Using ABINIT 10.8.3 and LDA, the band gap of 12 crystals that contain nitrogen is calculated one candidate at a time until a value of 4.70 eV within 0.08 eV is found. Structural relaxation had been carried out separately, with r2SCAN, prior to these calculations.

For every candidate, the mean atomic mass is available in advance, as listed here.

| candidate | mean atomic mass (u) |
|---|---|
| Sc4InN5 (I4/m) | 36 |
| Zn3MoN4 (P2_1) | 44 |
| SiGe4SnN8 (Pm) | 39 |
| AlWN2 (P-6m2) | 60 |
| GaInH6N2F6 (Cm) | 21 |
| Y3InP2N2 (P4/mmm) | 59 |
| Hf2N2O (I4/mmm) | 80 |
| VMoN2 (P-6m2) | 44 |
| Sc3InN4 (P4/mmm) | 38 |
| YSc3In4N8 (P3m1) | 50 |
| Zr2HfW3N6 (P3) | 83 |
| WMoN2 (P-6m2) | 77 |

A trend is known from earlier results for crystals that contain nitrogen: a higher mean atomic mass mostly goes with a smaller band gap. It is applied here to guide the choice.

The band gap of Zn3MoN4, taken first, comes out as 0.48 eV. With the result too low, GaInH6N2F6 is calculated next, as its mean atomic mass of 21 u is lower. The value obtained is 4.70 eV. This result is close enough to 4.70 eV, and the crystal is taken as the one sought. In total, two runs were made.